The task is to set the biaxial strain in the (110) plane so that the in-plane stress of Al2Os (I4/mmm) is 4.36 GPa, give or take 0.50 GPa. We use LDA calculations in GPAW. Only the following settings are possible for the runs: -1, -0.5, +0.5 and +1 %.

We begin with a run at +0.5 %. It gives 2.27 GPa. The value so far is too low. We know that more stretching needs more tensile stress. So the next run used +1 %. It gave 4.41 GPa. This meets the target. The setting is +1 %, and the value is 4.41 GPa. The search took two runs. Between the runs, interpolation gives about +0.988 % for exactly 4.36 GPa.